Setting the band gap of Li2O (antifluorite) through the share of Li replaced by Na

At which share of Li replaced by Na does the band gap of Li2O (antifluorite) reach 3.053 eV, within 0.200 eV? PBE calculations in VASP answer this. Calculations are available only at the following settings: 0, 25, 50, 87.5 and 100 %.

A first run is made at 100 %. It gives 1.878 eV.

Because the first setting lay at the limit of the range and the value came out too low, only one side is left to search. The run at 50 % gives 2.953 eV. The target of 3.053 eV is thus met within the tolerance, and the search stops here.